Finding the pressure that gives RuPbO3 (cubic perovskite) a chosen net spin moment per atom

At which pressure does the net spin moment per atom of RuPbO3 (cubic perovskite) reach 0.351 μB, within 0.004 μB? Calculations with PBE in GPAW answer this. Only the settings 0, 2.5, 5, 7.5 and 10 GPa are available for runs.

The first run, at 0 GPa, gives 0.360 μB. The search began at the edge of the available settings, where the result came out too high. This leaves one direction open, and the run with 2.5 GPa gives 0.340 μB. The target of 0.351 μB falls between the results for 0 GPa and 2.5 GPa, which are adjacent settings, and neither result is close enough. Of the two, 0 GPa comes nearest with 0.360 μB. Interpolating linearly, the target would be met at roughly 1.1 GPa.